What biaxial strain in the (10-10) plane puts the minimum direct gap of AlGa2N3 (P6_3mc) at 2.67 eV? Within 0.01 eV is good enough. We try settings one by one with PBEsol in SIESTA. Runs are possible at -3, -2, -1 and 0 %. That's the full list.

First run: 0 %. Result: 2.59 eV.

The first run used the extreme setting. Its value came out too low. That leaves one direction. We try -1 % and get 2.67 eV. That is close enough to 2.67 eV. The search is done after two runs.